# Ionisation energy target across films with (110) faces

This search looks for a crystal among 13 films with (110) faces whose ionisation energy comes to 4.1 eV, to within 0.1 eV. Each is calculated in turn with PBEsol in VASP. Before this step, each structure was relaxed with PBE.

For each candidate, band gap is already known from earlier calculations:

| candidate | crystal structure | film | band gap (eV) |
|---|---|---|---|
| In2SbAs(110) | – | 9 Å, As at the surface | 0.56 |
| CsTlBrCl(110) | P4mm | 6.9 Å | 3.59 |
| BAs(110) | zinc blende | 10.2 Å | 0.35 |
| BSb(110) | – | 8 Å, Sb at the surface | 0.18 |
| Sn4PbTe5(110) | I4/mmm | 6.4 Å | 0.65 |
| ZnTe(110) | zinc blende | 19.7 Å | 1.33 |
| LiInTe2(110) | I-42d | 13.8 Å | 1.56 |
| SnSiO4(110) | I4_1/amd | 4.6 Å | 1.70 |
| InBi(110) | zinc blende | 9.7 Å | 0.16 |
| Rb2KScH6(110) | Fm-3m | 9.7 Å | 2.56 |
| Sb4Te3Se3(110) | C2/m | 14.0 Å | 0.56 |
| Cd2As2O7(110) | C2/m | 11.1 Å | 1.74 |
| ZnGeP2(110) | I-42d | 7.8 Å | 0.67 |

Among films with (110) faces, earlier results link a larger band gap to a higher ionisation energy in most cases. The search uses this to pick the next candidate.

Run 1, ZnGeP2(110): 5.3 eV.

Result too high. Next candidate InBi(110), band gap 0.16 eV, smaller than before. Result 4.2 eV.

That matches the target of 4.1 eV, so this crystal is the answer. Search closed after two runs.